### Matching a target effective hole mass within crystals of space group P3m1 that contain sulfur

Aim: find which of 8 crystals of space group P3m1 that contain sulfur has an effective hole mass of 0.36 mₑ, within 0.01 mₑ. The effective hole mass is calculated with LDA in CP2K, one candidate at a time. The structures used here come from a relaxation with PBEsol. That step came first.

Earlier calculations give the band gap of each candidate. The table lists them.

\begin{tabular}{lr}
\hline
candidate & band gap (eV) \\
\hline
Mg6SeS5 & 2.382 \\
Pb6Te2SeS3 & 0.667 \\
MgZnPbS3 & 0.468 \\
Mg6Te2SeS3 & 1.079 \\
MgHgS2 & 0.578 \\
MgZn5Te3S3 & 0.322 \\
Zn2Cd2SeS3 & 0.935 \\
CdZnS2 & 1.108 \\
\hline
\end{tabular}

Earlier results for crystals of space group P3m1 that contain sulfur show a trend. Those with a larger band gap mostly have a larger effective hole mass. This guides the choice of candidates.

The first candidate, MgHgS2, gives 0.24 mₑ. The last result is too low, so the search moves to a larger band gap. CdZnS2 (1.108 eV) gives 0.36 mₑ. It matches 0.36 mₑ within the tolerance. The search ends with this crystal.